I wanted to know at which biaxial strain in the (001) plane the mean nearest-neighbour distance of Li3Fe3Se4 (Cm) would come to 2.3989 Å, within 0.0020 Å. This was worked out with PBEsol calculations in VASP 6.6.1. We were able to run the calculations at -4.5, -3, -1.5 and 0 % and at no other settings.

The first run, at -1.5 %, gave 2.4025 Å.

At this point the value was too high. From physics, stretching a crystal usually moves its atoms apart. Following this, -3 % was run next and gave 2.3935 Å. Although the target of 2.3989 Å fell between the results of -3 % and -1.5 %, neither of these neighbouring settings came within the tolerance, so the search found no setting. The nearest result was 2.4025 Å, obtained with -1.5 %. Linear interpolation placed the target at roughly -2.1 %.